Using VASP with PBEsol, we looked for the biaxial strain in the (11-20) plane at which Mg2TeS (P3m1) attains an in-plane stress of 1.29 GPa, accepting results within 0.10 GPa. Runs are available at -2, -1, +1 and +2 % and at no other settings.

At −2 %, the starting point, the result is −1.09 GPa. The value so far is too low. Since more stretching needs more tensile stress, the next run moved to +1 %, which gave 0.64 GPa. The linear estimate based on the last two runs is about +2.1 %. Running at +2 %, the nearest setting on offer, gives 1.31 GPa. This meets the target of 1.29 GPa within the tolerance, which concludes the search.